Finding the pressure for a set volume per atom in Zr3WMo2N6 (P3m1)

The task is to find the pressure that brings the volume per atom of Zr3WMo2N6 (P3m1) to 10.94 Å³, within 0.03 Å³. Each run uses r2SCAN in VASP. Runs are possible at 0, 5, 10, 15 and 20 GPa only.

At 15 GPa, the first calculation gives 10.68 Å³. The current value is too low. It is known that pressure lowers the volume per atom. This points the search to 10 GPa, and the run there gives 10.84 Å³. By a linear estimate from the last two runs, the target lies at about 6.9 GPa. At the nearest setting, 5 GPa, the result is 11.01 Å³. Between the neighbouring settings 5 GPa and 10 GPa the result passes 10.94 Å³, yet neither setting reaches the tolerance. The search reports 5 GPa as the closest, with 11.01 Å³, and estimates from a straight line that the target lies at about 7.1 GPa.